**HfGeO4 (Cmmm): adjusting biaxial strain in the (001) plane to reach a given band gap**

The task in this entry is to find the biaxial strain in the (001) plane at which the band gap of HfGeO4 (Cmmm) comes to 1.514 eV, with a tolerance of 0.005 eV. I use PBEsol in VASP. Calculations can be done at 0, +1, +2 and +3 % and at no other settings.

I start at +1 % and obtain 1.548 eV. The value is above the target. A single run does not tell me the direction, so I try +2 % next and get 1.516 eV. With this value inside the tolerance, the search is complete after two runs.